The task is to find the biaxial strain in the (10-10) plane that brings the volume per atom of GeSn2Te2Se (P-3m1) to 27.20 Å³. A deviation of up to 0.02 Å³ is accepted. We use LDA in SIESTA 5.4.2. We can compute results at -1.5, -1, -0.5 and 0 %, and at no other setting.

We start at 0 %. The result is 27.53 Å³.

A value that is too high calls for a change of setting. Since stretching a crystal usually gives it more volume, the change went toward −1 %. This gave 27.21 Å³.

This matches the target within the tolerance, so the search ends after two runs.